Here the task is to pick, out of 16 crystals that contain cobalt, one whose density of states near the Fermi level is 0.680 states/eV per atom, within 0.040 states/eV per atom. Each candidate is run separately with AM05 in SIESTA. Before these runs, all structures were relaxed with PBE. Below is the mean atomic mass of each candidate, which is known in advance.

| candidate | structure | mean atomic mass (u) |
|---|---|---|
| MnCo2Ge | Heusler | 61.36 |
| Al2CoCu | R3m | 44.11 |
| Co3Pd3Si2Ge | P-6 | 69.43 |
| CoNiPdPt | Cmmm | 104.78 |
| CoNiCuMo | I-4m2 | 69.28 |
| CoPO3 | P4mm | 27.58 |
| Ti3CoPd2Ge3 | Amm2 | 70.36 |
| Fe2CoNi | P4/mmm | 57.33 |
| Co2SeC | Pmn2_1 | 52.21 |
| BaLaCo2O6 | P4/mmm | 49.01 |
| CoPd3 | Cu3Au type | 94.55 |
| Al4CoAg | R-3m | 45.79 |
| MnCoNi6 | Pmm2 | 58.25 |
| CoRh | R-3m | 80.92 |
| FeCoPt2 | I-4m2 | 126.23 |
| Fe2Co3Ag3 | P4mm | 76.51 |

The choice is guided by a trend seen in earlier results for crystals that contain cobalt: a higher mean atomic mass mostly goes with a higher density of states near the Fermi level. Starting with MnCoNi6, the result is 1.231 states/eV per atom. With the last result too high, CoPO3 follows (mean atomic mass 27.58 u, which is lower), and it gives 0.664 states/eV per atom. With that, the search is over, since this crystal meets the target within tolerance.